The target is a heat capacity at 300 K of 23.25 J/(K·mol of atoms) ± 0.06 J/(K·mol of atoms) for ZnSe (zinc blende). The share of Se replaced by S is varied, and each setting is evaluated with PET-OMAD-S in UPET. Of all conceivable settings, runs are possible only at 0, 25, 50, 75 and 100 %.

At 75 %, the first calculation yielded 22.93 J/(K·mol of atoms). As the result lies below the target and the trend is not yet known, a second point was calculated at 50 %, with the result 23.25 J/(K·mol of atoms). The target of 23.25 J/(K·mol of atoms) is thereby met within the tolerance, and the search was stopped.